### Reaching a chosen volume per atom in Si5Ge3PbC3 (P3m1) by adjusting strain along [1-100] under uniaxial stress

The question here concerns Si5Ge3PbC3 (P3m1): what strain along [1-100] under uniaxial stress brings its volume per atom to 17.14 Å³, give or take 0.01 Å³? Calculations with MACE-MPA-0, carried out in MACE, provide the answer. In answering it, we can draw only on calculations at 0, +0.75, +1.5 and +2.25 %, the settings at which runs are possible.

At 0 %, the initial run gives a value of 17.09 Å³. The result up to this point is too low. It is known that stretching a crystal usually gives it more volume, so the setting has to be shifted accordingly, and with +0.75 % the calculation gives 17.14 Å³. This meets the target of 17.14 Å³ within the tolerance, and so the search is finished.